## A survey of crystals of space group C2/m for a chosen formation energy

The task is to find, among 12 crystals of space group C2/m, a crystal with a formation energy of -0.584 eV/atom, give or take 0.080 eV/atom. Calculations with PBEsol, carried out in VASP, are made for one candidate after another. The mean nearest-neighbour distance of every candidate is already known from earlier calculations, as the following table shows.

| candidate | mean nearest-neighbour distance (Å) |
|---|---|
| HgPb4Te5 | 3.13 |
| Hf4CdPt | 2.90 |
| In2Ag2Au3Sb3 | 2.79 |
| Na7LiO8 | 1.95 |
| Hf5As5O2 | 2.38 |
| ZrHf5N6 | 2.23 |
| Sr2HfTiO6 | 2.08 |
| TiNbSi4 | 2.49 |
| Hf2TaW2C5 | 2.19 |
| Ta2Cr2CN3 | 2.06 |
| Ag3SbTe4 | 2.84 |
| Pb2TeSe | 3.10 |

In earlier results for crystals of space group C2/m, a larger mean nearest-neighbour distance has mostly been accompanied by a higher formation energy. We use this trend to decide which of the candidates to examine. The search begins with ZrHf5N6, which yields -1.982 eV/atom. The result falls short of the target. We therefore choose In2Ag2Au3Sb3, with its larger mean nearest-neighbour distance of 2.79 Å, and the calculation gives 0.030 eV/atom. A straight line through the last two results puts the target at a mean nearest-neighbour distance of about 2.62 Å. Of the candidates left, TiNbSi4 comes nearest, at 2.49 Å, and it gives -0.586 eV/atom. This crystal is therefore the one the search was looking for.